# Matching a wanted density within crystals that contain iridium

Among 13 crystals that contain iridium, we seek one whose density equals 13.5 g/cm³ within 0.4 g/cm³, evaluating the candidates one after another with PBEsol in the unnamed plane-wave code. The table below gives the known mean atomic mass of each candidate.

```
candidate,mean atomic mass (u)
CoNi2IrSi8 (R-3m),49.4
ScIrSi3 (I4mm),64.3
CuIrWMo (Pmm2),133.9
IrSn (P6/mmm),155.5
MnCoIrGe (F-43m),94.7
Al3Ir (P6_3/mmc),68.3
PtIrSiGe (Pmc2_1),122.0
AlCoNiIr (Pmmm),84.2
Ti2PdIrSi4 (Pm),63.3
BaNiIr2 (R3m),145.1
Ti7Ir (Pm-3),65.9
LaIrGe (I4_1md),134.6
Ir4SiGe (P-6m2),144.9
```

Since earlier results for crystals that contain iridium show a higher mean atomic mass mostly accompanying a higher density, the search among them relied on this tendency.

For the first candidate, Ti2PdIrSi4, the calculation gives 7.4 g/cm³. To raise the result, we choose a crystal with a higher mean atomic mass, CuIrWMo at 133.9 u, which gives 15.8 g/cm³. A straight line through the last two results puts the target at a mean atomic mass of about 114.6 u. Of the remaining candidates, PtIrSiGe comes closest (122.0 u), and it gives 13.4 g/cm³. That places it within the tolerance, and the search concludes after three runs.